Calculations with PBEsol in VASP 6.6.1 were used to find which of 12 cadmium-doped crystals has a change in volume per atom of 4.26 %, within 0.20 %. We calculated one candidate at a time.

The distance to the site's neighbours of each candidate is known from earlier calculations and is listed below.

| candidate | crystal structure | defect | mean distance to neighbours (Å) |
|---|---|---|---|
| Li2Mg2BiAs | P-4m2 | Cd-doped, cell of 24 atoms | 3.0485 |
| AlGa2In2Sb5 | Imm2 | Cd-doped, cell of 30 atoms | 2.7704 |
| Sc3InN4 | P4/mmm | Cd-doped, cell of 32 atoms | 2.3418 |
| Li2WSnO6 | R3 | Cd-doped, cell of 40 atoms | 2.1465 |
| AlAgO2 | P6_3/mmc | Cd-doped, cell of 32 atoms | 2.1450 |
| Al2Ga2Sb3As | R3m | Cd-doped, cell of 32 atoms | 2.7298 |
| LiZn3SbO6 | R-3c | Cd-doped, cell of 44 atoms | 2.3236 |
| Li3Al2GaO6 | C2/m | Cd-doped, cell of 36 atoms | 2.1635 |
| Zr2InC | P6_3/mmc | Cd-doped, cell of 32 atoms | 3.2412 |
| AlGaAg2S4 | I-4 | Cd-doped, cell of 40 atoms | 2.4929 |
| Li5In4 | P-3m1 | Cd-doped, cell of 36 atoms | 3.0747 |
| BN | zinc blende | Cd-doped, cell of 54 atoms | 1.9360 |

The search is guided by a trend seen in earlier results for cadmium-doped crystals. In these, a larger distance to the site's neighbours is mostly accompanied by a smaller change in volume per atom.

The first candidate was Cd-doped BN, with a change in volume per atom of 5.02 %. To lower the result, the next candidate needed a larger distance to the site's neighbours. Cd-doped AlAgO2, with 2.1450 Å, gave 4.16 %. It is therefore the crystal that was looked for. The search required two runs.